The change in volume per atom of W3MoO12 (P4mm) as we varied the pressure

We wanted to find the pressure at which W3MoO12 (P4mm) had a change in volume per atom of −2.91 %, give or take 0.40 %. For that we ran PBEsol in VASP. Only the settings 4, 8, 12 and 16 GPa are admissible for the calculations.

The first run, at 12 GPa, gave −5.67 %.
Since the result was too low and one run said nothing about the direction, the next run went at 8 GPa. It came out at −4.05 %.
Going by a straight line through the two latest results, the target sat at roughly 5.2 GPa. The closest setting on offer was 4 GPa, which came out at −2.21 %.
No available setting gave a result within the tolerance of the target. The two neighbours 4 GPa and 8 GPa straddled −2.91 %, and 4 GPa was the closer of them, with −2.21 %. A straight line through both results crossed the target near 5.5 GPa.